The aim is the share of Si replaced by Hf giving TiSi3O8 (Immm) a band gap of 2.51 eV, within 0.07 eV, found by PBE calculations in GPAW. The crystal structures were relaxed beforehand with PBEsol. Results are available solely for 0, 33.3, 66.7 and 100 %.

The first run, at 33.3 %, gives 1.92 eV. This is too low, and the direction is not yet known, so a second run is made at 100 %, giving 2.67 eV. With the target bracketed by 33.3 % and 100 %, a run at 66.7 % yields 2.33 eV. No available setting reaches the target of 2.51 eV. The neighbouring settings 66.7 % and 100 % give results on either side of it, but neither lies within the tolerance. The closest is 100 %, with 2.67 eV, and a straight line between the two results reaches the target at about 84 %.